Screening crystals that contain silicon for a target mean nearest-neighbour distance

You want to know which of 16 crystals that contain silicon comes to a mean nearest-neighbour distance of 2.52 Å, give or take 0.04 Å. I work through them one at a time with TPSS in VASP. For each candidate, the mean atomic mass is already known. The table gives it.

<table>
<tr><th>candidate</th><th>structure</th><th>mean atomic mass (u)</th></tr>
<tr><td>SiCO4</td><td>Imm2</td><td>17</td></tr>
<tr><td>Si3Ge</td><td>P3m1</td><td>39</td></tr>
<tr><td>PtSi2</td><td>fluorite</td><td>84</td></tr>
<tr><td>NiSi2</td><td>fluorite</td><td>38</td></tr>
<tr><td>SiC3</td><td>P-4m2</td><td>16</td></tr>
<tr><td>Si4GePbN8</td><td>R3m</td><td>36</td></tr>
<tr><td>Ga2Si2O7</td><td>C2/m</td><td>28</td></tr>
<tr><td>TiSi2C3</td><td>P6_3mc</td><td>23</td></tr>
<tr><td>CoNiSi2</td><td>P4/mmm</td><td>43</td></tr>
<tr><td>HfSi4GeN8</td><td>R3m</td><td>34</td></tr>
<tr><td>LaSi2</td><td>I4_1/amd</td><td>65</td></tr>
<tr><td>HfCo2Si2</td><td>I4/mmm</td><td>71</td></tr>
<tr><td>Al3Si</td><td>P6_3/mmc</td><td>27</td></tr>
<tr><td>Si3N4</td><td>I-43d</td><td>20</td></tr>
<tr><td>PtSi2</td><td>Pnnm</td><td>84</td></tr>
<tr><td>SiGeO4</td><td>P-42_1m</td><td>27</td></tr>
</table>

I let earlier results for crystals that contain silicon guide the choice. In those, the mean nearest-neighbour distance is mostly larger where the mean atomic mass is higher.

The first candidate is Si4GePbN8, with a mean nearest-neighbour distance of 1.89 Å. Since the result lies below the target, I pick HfCo2Si2, whose mean atomic mass is higher at 71 u. It gives 2.35 Å. That is too low, so I take a crystal with a higher mean atomic mass next: PtSi2 (fluorite), whose mean atomic mass is 84 u. It gives 2.50 Å. That is within the tolerance, so this is the crystal the search was for.